## Al5GaP3N3 (Cm): matching a target mean nearest-neighbour distance by adjusting the biaxial strain in the (001) plane

Our aim is a mean nearest-neighbour distance of 2.0649 Å for Al5GaP3N3 (Cm), within 0.0005 Å. The setting to vary is the biaxial strain in the (001) plane, and each run is a MACE-MPA-0 calculation in MACE. Runs can be done at -1, -0.5, 0, +0.5 and +1 %, but not at any setting in between or beyond.

The search begins at 0 %, with a result of 2.0699 Å. So far the value is too high. Since stretching a crystal usually moves its atoms apart, the next setting to try is -1 %, which gives 2.0646 Å. That meets the target of 2.0649 Å. The search is complete after two runs. Between the runs, an interpolated estimate for exactly 2.0649 Å is about -0.943 %.